To see where the mean nearest-neighbour distance of MnGa4 (Im-3m) comes to 2.426 Å within 0.001 Å, I varied the strain along [110] under uniaxial stress and calculated each case with PBE in GPAW 26.7.0. Of all the settings, only -3, -2, -1 and 0 % are open to me for runs.

At -2 %, the first result was 2.420 Å. The value so far was too low. Since stretching a crystal usually moves its atoms apart, I knew which side to go to, and the next run at 0 % gave 2.432 Å.

Following a straight line through the last two results, I expected the target near -1.0 %. So I tried -1 %, the nearest setting, and got 2.426 Å. This is close enough to 2.426 Å, and the search ended with that run.